### Target strain normal to the plane of SiSn7 (P3m1): scan over biaxial strain in the (0001) plane

The task was to find the biaxial strain in the (0001) plane at which the strain normal to the plane of SiSn7 (P3m1) reached -0.46 %, within 0.10 %. This was answered with calculations using GFN1-xTB in tblite 0.8.0. The available settings were -1.5, -0.75, +0.75 and +1.5 %, and no runs were made at other values.

A first run was made at +1.5 %. It gave -1.03 %. The result was too low, and it is known that a crystal that is stretched in a plane usually gets thinner across it. The search therefore moved to +0.75 %, which gave -0.52 %. That result was close enough to -0.46 %, so the search stopped after two runs.